## Finding the biaxial strain in the (100) plane that gives Mg2SiSnAs4 (I-4) a chosen strain normal to the plane

We want the biaxial strain in the (100) plane at which Mg2SiSnAs4 (I-4) has a strain normal to the plane of −1.0 %. A deviation of up to 0.2 % is acceptable. The calculations use r2SCAN in VASP 6.6.1. Only the settings -2, -1, +1 and +2 % are open to us.

We begin at −2 %. The result is 2.0 %.

At this point the value is too high. A known fact helps here: a crystal that is stretched in a plane usually gets thinner across it. It points the search toward +1 %. The value for +1 % is −1.1 %. That result is close enough to the target of −1.0 %. The search stops here.